This workflow looks for the share of Se replaced by Te that brings the volume per atom of SnPbSeS (P4/mmm) to 25.986 Å³, allowing a deviation of 0.100 Å³, and answers the question with LDA calculations in VASP. No runs can be made between the listed settings, which are 0, 25, 50, 75 and 100 %.

Starting at 100 %, the workflow obtains 28.078 Å³. With the starting setting at the edge of what is available and its result above the target, the search can only proceed in one direction. It moves to 75 %, where the calculation returns 27.379 Å³. Following a straight line through the previous two runs, the target should lie near 25 %. The nearest setting that can be used is 25 %, and it yields 26.033 Å³. This meets the target within the allowed tolerance, and the search ends with three runs in total.